The task was to determine the thickness of a film with (0001) faces that brings the electron affinity of Rb3Sb (P6_3/mmc) to 1.830 eV within 0.009 eV. I used PBEsol in Quantum ESPRESSO for this. Only the settings 5.6, 11.1, 16.7 and 22.3 Å can be run, and no values in between.

At 22.3 Å, the first calculation gave 1.921 eV.
With the extreme setting of the first run giving too high a result, every remaining candidate lay on a single side of it. Of these, 16.7 Å was tried next, and the calculation returned 1.887 eV.
This was a step in the right direction but not a sufficient one, so I went on to 11.1 Å. It gave 1.835 eV.
As this is within the tolerance, no further runs were needed. The search took three runs in total.